## Screening crystals that contain oxygen by c-axis lattice thermal conductivity at 300 K

The question is which of 12 crystals that contain oxygen has a c-axis lattice thermal conductivity at 300 K of 5 W/(m K), within 1 W/(m K). We calculate the c-axis lattice thermal conductivity at 300 K one candidate at a time, with PET-OMat-S in UPET.

For each candidate the Debye temperature is known from earlier calculations, and the values are as follows.

| candidate | elastic Debye temperature (K) |
|---|---|
| CdAs2O6 (P-31m) | 473.4 |
| AlInCdO4 (R3m) | 388.1 |
| Al2CO (R-3m) | 907.1 |
| MgTiO3 (R3c) | 670.8 |
| ZrO2 (P4_2/nmc) | 465.1 |
| GaInO3 (P6_3/mmc) | 488.6 |
| MgAlInO4 (R3m) | 555.6 |
| GaBO3 (R-3c) | 716.9 |
| KAlC2O6 (R-3) | 549.6 |
| ScGaIn2O6 (P-6m2) | 478.6 |
| MgSnO3 (R-3) | 536.5 |
| Ba2TiSnO6 (P4mm) | 492.7 |

We are guided by earlier results for crystals that contain oxygen, in which those with a higher Debye temperature mostly show a higher c-axis lattice thermal conductivity at 300 K.

Our first choice is AlInCdO4. The result is 3 W/(m K). The value falls short, so we go to ZrO2, whose Debye temperature of 465.1 K is higher. We obtain 3 W/(m K). That is too low, so we turn to a crystal with a higher Debye temperature: MgSnO3, whose Debye temperature is 536.5 K. It gives 9 W/(m K). If we draw a straight line through the last two results, the target falls at a Debye temperature of roughly 488.9 K. The closest candidate left is GaInO3, at 488.6 K, which yields 14 W/(m K). With GaInO3, the value went the wrong way despite the rule of thumb. Evidently the Debye temperature is not the only factor, and the search goes on. Since the value is too high, we pick a candidate with a lower Debye temperature. That is CdAs2O6, at 473.4 K, which yields 4 W/(m K). This crystal satisfies the requirement, and we can stop after five runs.